Finding the strain along [001] under uniaxial stress that gives SnO2 (I4/m) the wanted uniaxial stress

At which strain along [001] under uniaxial stress does SnO2 (I4/m) have a uniaxial stress of −4.002 GPa? We accept a deviation of 0.400 GPa. The calculations use PET-OMat-S in UPET 0.3.1. Only the settings -1.6, -0.8, +0.8 and +1.6 % can be used for the runs.

The first run is at −0.8 %. It gives −1.866 GPa.

With −1.6 % we get −3.792 GPa. We chose this setting because the last value was too high and more stretching needs more tensile stress.

This is within the tolerance, so the search ends.